Calculations with PBE in VASP, one candidate at a time, should find which of 16 crystals that contain indium has a volume per atom of 12.3 Å³ within 0.6 Å³. The table below lists the mean atomic mass of each candidate, which is already known:

| candidate | structure | mean atomic mass (u) |
|---|---|---|
| InCuO | P4_222 | 65 |
| GaInAs2 | C2 | 84 |
| Al4InBN6 | P3m1 | 26 |
| AlInCu2O4 | C2/m | 42 |
| Zr2ZnInPd | Cmmm | 94 |
| CaIn3FeGe | Cmcm | 86 |
| InCuAu | Cmcm | 125 |
| La3VIn4 | Cmcm | 116 |
| YInBN3 | I4mm | 43 |
| Zr9Mn7In12Tl2 | Fm-3m | 100 |
| Zn2GaInO5 | P6_3/mmc | 44 |
| Sc4In2BN7 | Imm2 | 37 |
| AlIn4P5 | Imm2 | 64 |
| Al2GaIn2P5 | Cm | 51 |
| Al2In2S3O3 | R3 | 43 |
| Mg6Zn5In | Imm2 | 49 |

To choose among the candidates, the search uses what earlier results show for crystals that contain indium, namely that a higher mean atomic mass mostly comes with a larger volume per atom.

For Al4InBN6, the first candidate, the calculated volume per atom is 10.7 Å³.

Too low, so we pick a crystal with a higher mean atomic mass, namely Sc4In2BN7 at 37 u. It yields 11.6 Å³.

A straight line through the last two results puts the target at a mean atomic mass of about 46 u. Among the crystals left, Zn2GaInO5 comes nearest with 44 u, and it gives 12.3 Å³.

The crystal thus fulfils the condition, and the search ends after three runs.